# Finding the share of As replaced by Sb that gives AlInAsP (Pm) a chosen lattice parameter b

This search looks for the share of As replaced by Sb that gives AlInAsP (Pm) a lattice parameter b of 4.1968 Å, to within 0.0080 Å. Each run is a PBEsol calculation in VASP. The possible settings are 0, 25, 50, 75 and 100 %. Values between them were not calculated.

The search starts at 25 %. This gives 4.1266 Å.
The value is below the target. The direction is not yet known, so a second run follows at 0 %. The result is 4.0823 Å.
The last two runs define a straight line. It meets the target at about 65 %. The next run is at 75 %, the nearest setting. The result is 4.2023 Å.
The value is within the tolerance of the target, so the search stopped.